## Which of the films with (001) faces has the wanted ionisation energy?

Using GPAW with PBE0@PBE, we calculate the ionisation energy of 9 films with (001) faces one at a time until one comes within 0.1 eV of 5.5 eV. The geometries were taken from an earlier relaxation carried out with r2SCAN.

Earlier calculations give the band gap of each candidate, as listed below.

| candidate | crystal structure | film | band gap (eV) |
|---|---|---|---|
| KSbS2(001) | C2/c | 14.6 Å | 2.8 |
| YNbO4(001) | P2/c | 5.3 Å | 6.8 |
| Hf2N2O(001) | C2/c | 4.8 Å | 2.2 |
| ZnSi2SnO6(001) | C2/c | 5.1 Å | 6.0 |
| SnO2(001) | P4_2/mnm | 6.4 Å | 3.2 |
| SiO2(001) | C2/c | 13.7 Å | 4.8 |
| Ge(001) | diamond | 7.1 Å, H-capped | 3.1 |
| SiGeO4(001) | P-42_1m | 16.8 Å | 3.7 |
| PbSe(001) | rock salt | 15.4 Å | 1.7 |

For films with (001) faces, a larger band gap has mostly gone along with a higher ionisation energy in earlier results. That trend guides which candidate to try.

1. The search opens with Hf2N2O(001), and its ionisation energy is 3.7 eV.
2. The last result is too low, which points to a crystal with a larger band gap. For SiGeO4(001), with 3.7 eV, we get 8.1 eV.
3. From a linear estimate based on the last two results, the target lies at a band gap of about 2.8 eV. Among those left, KSbS2(001) is nearest (2.8 eV) and gives 5.5 eV.

This is the crystal we were looking for, so the search stops here.